This search looked for a crystal among 8 crystals with the half-Heusler structure that contain antimony with a minimum optical phonon frequency of 116.4 cm⁻¹, within 2.0 cm⁻¹. The minimum optical phonon frequency was computed one candidate at a time, with r2SCAN in the unnamed code. The known mean atomic mass of the candidates is listed in the next table.

```
candidate  mean atomic mass (u)
ScPtSb                   120.60
HfRhSb                   134.39
GdPtSb                   158.03
MnNiSb                    78.46
LuPtSb                   163.94
TiCoSb                    76.19
FeNiSb                    78.77
YPtSb                    135.25
```

Earlier results for crystals with the half-Heusler structure that contain antimony showed that those with a higher mean atomic mass mostly had a lower minimum optical phonon frequency, and this was used to guide the choice of candidates.

The first calculation was for YPtSb, and the result was 124.8 cm⁻¹. To bring the value down, a candidate with a higher mean atomic mass was needed. The choice was GdPtSb, at 158.03 u, and its result was 115.6 cm⁻¹. This crystal was therefore the one sought, found after two runs.